Finding the biaxial strain in the (11-20) plane that gives AlN (wurtzite) a chosen minimum direct gap

The question is which biaxial strain in the (11-20) plane gives AlN (wurtzite) a minimum direct gap of 5.602 eV, with a tolerance of 0.010 eV. Runs with G0W0@PBE in VASP 6.6.1 settle it. All structures enter these calculations after a prior relaxation with PBEsol. The setting must come from the list 0, +0.8, +1.6 and +2.4 %, as these are the only values at which a run is possible.

The first run, at 0 %, gives 5.785 eV.

With the first run at the outermost setting and its value too high, all remaining settings lie on a single side. The calculation therefore continues with +1.6 %, which yields 5.600 eV.

This lies within the tolerance, and the search ends after two runs.